We want to find, among 12 crystals of space group P6_3/mmc, a crystal with a formation energy of −2.981 eV/atom, allowing 0.040 eV/atom either way. The formation energy is calculated for one candidate after another with rSCAN in VASP.

For every candidate, the mean atomic mass is already known. The table lists it.

\begin{tabular}{lr}
\hline
candidate & mean atomic mass (u) \\
\hline
CaIn2 & 89.91 \\
Nb2GeC & 67.61 \\
Cr2GeC & 47.16 \\
Ru3W & 121.76 \\
WMoN2 & 76.95 \\
W2GeC & 113.08 \\
MgO & 20.15 \\
CaPb2 & 151.49 \\
Rh3W & 123.14 \\
NbMoN2 & 54.22 \\
Li3As & 23.94 \\
V2GeC & 46.63 \\
\hline
\end{tabular}

When we look at earlier results for crystals of space group P6_3/mmc, a higher mean atomic mass tends to go with a higher formation energy. That gives us a sensible way to choose. Starting with NbMoN2, we get a formation energy of −0.847 eV/atom. We are above the target, so we go to MgO, whose mean atomic mass of 20.15 u is lower. This gives −2.999 eV/atom. This crystal matches the target closely enough, and the search is complete.